Identification of a crystal with a specified Debye temperature among crystals that contain scandium

The Debye temperature of 10 crystals that contain scandium is computed candidate by candidate at the MACE-MPA-0 level in MACE 0.3.16 until a value of 517.3 K within 10.0 K is obtained. For every candidate, the mean atomic mass is already available and is listed below.

| candidate | structure | mean atomic mass (u) |
|---|---|---|
| ScHf5FeSb2 | Amm2 | 137.4 |
| ScAsO4 | I4_1/amd | 30.6 |
| ScInFeS4 | Imma | 49.1 |
| ScHfSi | P6_3/mmc | 83.8 |
| Sc6InN7 | R-3m | 34.5 |
| ScInO3 | Pna2_1 | 41.6 |
| Sc2TaNbO8 | Immm | 41.0 |
| ScIn3O6 | R3 | 48.5 |
| ScAl2GaSe6 | R3 | 64.2 |
| ScHf3Al2Ga2 | C2/m | 96.7 |

Earlier results for crystals that contain scandium show that a higher mean atomic mass mostly goes with a lower Debye temperature, and this trend is used to guide the choice of candidates.

Sc2TaNbO8 is calculated first and gives 568.0 K.

A higher mean atomic mass is sought next because the value is too high, and ScInFeS4, with a mean atomic mass of 49.1 u, gives 310.5 K.

Taking a straight line through the preceding two results, a mean atomic mass near 42.6 u is predicted. Among the remaining crystals, ScInO3 (41.6 u) is nearest and yields 522.4 K.

The target of 517.3 K is thus met by this crystal, and no further candidates were examined.